Target: a minimum optical phonon frequency of 26.13 cm⁻¹ ± 2.00 cm⁻¹. Candidates: 10 crystals of three elements. Method: SevenNet-l3i5+D3(BJ), SevenNet, one candidate per run. The candidates and their bulk modulus, as obtained in earlier calculations, are set out below.

| candidate | bulk modulus (GPa) |
|---|---|
| Ti2Si3C5 (R3m) | 163.4 |
| ScInTe3 (Cm) | 34.4 |
| BiSbSe3 (R3m) | 38.7 |
| MgZn3Se4 (Cm) | 59.0 |
| ScAuO2 (R-3m) | 138.1 |
| Al2AsP (R3m) | 87.5 |
| Hf2SnS6 (C2/m) | 43.1 |
| HfTiI8 (P2) | 12.5 |
| Ta3Nb3Br16 (Cm) | 29.8 |
| WMo3S8 (Pm) | 66.6 |

Within crystals of three elements, the bulk modulus and the minimum optical phonon frequency have so far tended to rise together, those with a higher bulk modulus mostly having a higher minimum optical phonon frequency. This informs the selection.

Candidate 1: Ti2Si3C5. Result: 54.43 cm⁻¹.

Too high. Moving to a lower bulk modulus, the search takes Al2AsP, whose bulk modulus is 87.5 GPa, and obtains 85.77 cm⁻¹.

The outcome for Al2AsP runs counter to the expected tendency. Clearly more than the bulk modulus matters here. The search is continued. Since the value lies above the target, HfTiI8 is chosen for its lower bulk modulus of 12.5 GPa. Its result is 26.23 cm⁻¹.

This crystal meets the target of 26.13 cm⁻¹, which concludes the search after three runs.